## Selection of crystals that contain zinc by minimum direct gap

Which of 13 crystals that contain zinc has a minimum direct gap of 2.243 eV, within 0.070 eV? The minimum direct gap is calculated for one candidate at a time with PBEsol in GPAW 26.7.0. The crystal structures had been relaxed with r2SCAN before these calculations. The mean atomic mass is available for all candidates before the search. The list follows.

| candidate | structure | mean atomic mass (u) |
|---|---|---|
| Zn2BeSeS2 | P3m1 | 47.14 |
| ZnBeSe2 | Pmn2_1 | 58.08 |
| Mg2Zn3O5 | Imm2 | 32.47 |
| ZnCd3Te2Se2 | P3m1 | 101.97 |
| Mg3ZnTe4 | Cmmm | 81.09 |
| Zn2BeS3 | P3m1 | 39.33 |
| MgZnS2 | R3m | 38.45 |
| ZnPbSe2 | Pmn2_1 | 107.63 |
| HfZnCu2S4 | I-4 | 62.40 |
| Zn2GaAgSe4 | I-42m | 78.03 |
| MgZnHgTe3 | Cm | 112.18 |
| ZnCu2SiSeS3 | Cm | 49.46 |
| MgZn2O3 | P3m1 | 33.84 |

For crystals that contain zinc, the minimum direct gap mostly falls as the mean atomic mass rises. Earlier results show this. The choice of the next candidate follows it.

1. The first run is for MgZnHgTe3. Its minimum direct gap is 0.701 eV.
2. The result is below the target. The next candidate should have a lower mean atomic mass. ZnBeSe2, at 58.08 u, gives 2.230 eV.

This crystal is the match. The search took two runs.